Which share of Ni replaced by Co gives Ni3AuSn4 (P2/m) a density of 9.82 g/cm³, within 0.01 g/cm³, is determined here by calculations with PBEsol in VASP. Runs could be performed at 0, 33.3, 66.7 and 100 % and at no other settings.

At 0 %, the first run yields 9.76 g/cm³.

With the first run placed at the extreme end of the range and its result too low, the search could only move in one direction. 33.3 % was therefore tried next, giving 9.82 g/cm³.

Since this is within the tolerance of the target value, the search was complete after two runs.